The search covered 10 crystals that contain lanthanum, and the aim was a band gap of 1.042 eV, within 0.100 eV. The band gap was obtained for each candidate in turn with PBEsol in FLEUR. The atomic positions and cells had been relaxed with PBE before the present calculations were made.

For every candidate, the mean atomic mass had been known beforehand. The values are given below.

| candidate | structure | mean atomic mass (u) |
|---|---|---|
| LaYAl2O6 | R32 | 37.78 |
| NaLaO2 | I4_1/amd | 48.47 |
| LaFe2Si2 | I4/mmm | 61.35 |
| La3Y | P6_3/mmc | 126.41 |
| La5Ge3 | P6_3/mcm | 114.05 |
| NaLaSn2O6 | Fm-3m | 49.53 |
| LaCrSbO | P4/nmm | 82.17 |
| La2TeO2 | I4/mmm | 87.48 |
| LaLuO3 | I4/mcm | 72.38 |
| La2O3 | P6/mmm | 65.16 |

The selection was guided by earlier results for crystals that contain lanthanum, in which the band gap was mostly smaller where the mean atomic mass was higher.

For NaLaO2, the first candidate, the band gap was 3.019 eV. Since the result was too high, the search moved to La2TeO2, a crystal with a higher mean atomic mass of 87.48 u. Its value was 1.965 eV. A linear estimate from the last two results placed the target near a mean atomic mass of 121.64 u. The closest remaining candidate was La3Y, with 126.41 u, which gave 0.000 eV. By a linear estimate through the last two results, the target lay at a mean atomic mass of about 105.77 u. Of those not yet calculated, La5Ge3, at 114.05 u, came closest. It gave 0.000 eV. After four runs, the search was brought to a close with no crystal found. The results gathered up to that point, read according to the guiding rule, placed the mean atomic mass of the sought crystal between 87.48 u and 114.05 u. No remaining candidate had a value in that interval, and the closest result had been 1.965 eV for La2TeO2.